## Finding the biaxial strain in the (111) plane that gives Cr2CoO4 (spinel) the wanted density

The question is simple to state: what biaxial strain in the (111) plane gives Cr2CoO4 (spinel) a density of 5.17 g/cm³, to within 0.01 g/cm³? Calculations with PBE in VASP 6.6.1 provide the answer. The settings at which I am able to carry out runs are -2.25, -1.5, -0.75 and 0 %.

I begin at −1.5 %, which gives 5.21 g/cm³.

My result is too high at this point. Since stretching a crystal usually lowers its density, the next setting should be −0.75 %. It gives 5.17 g/cm³. With this I have reached 5.17 g/cm³ within the tolerance, after two runs in all.